Searching among crystals of space group P-3m1 for a target c-axis phonon-limited resistivity at 300 K

Using PBEsol in the unnamed plane-wave code, we compute the c-axis phonon-limited resistivity at 300 K of 11 crystals of space group P-3m1 one by one until a candidate reaches 94.8 μΩ cm within 2.0 μΩ cm. We list the Fermi velocity of all candidates, taken from earlier calculations, in the table below.

```
candidate  mean Fermi velocity (×10⁵ m/s)
CuAgSb2                             7.690
In2CuAu                             9.931
CuRh                                3.377
PdPtSn2                             8.981
TaMo2                               7.355
CuPdSn2                            10.109
Zr2PC                               3.184
AgPdSn2                             9.905
HfWC2                               3.940
VWC2                                3.420
CdAg2Au                            11.368
```

The choice of candidates follows a trend seen in earlier results for crystals of space group P-3m1. In these, a higher Fermi velocity usually comes with a lower c-axis phonon-limited resistivity at 300 K.

1. For In2CuAu, the first candidate, the calculation gives 10.0 μΩ cm.
2. This is too low, so we turn to a crystal with a lower Fermi velocity: Zr2PC, with a Fermi velocity of 3.184 ×10⁵ m/s, gives 94.3 μΩ cm.

This makes it the crystal sought, and the search stops here.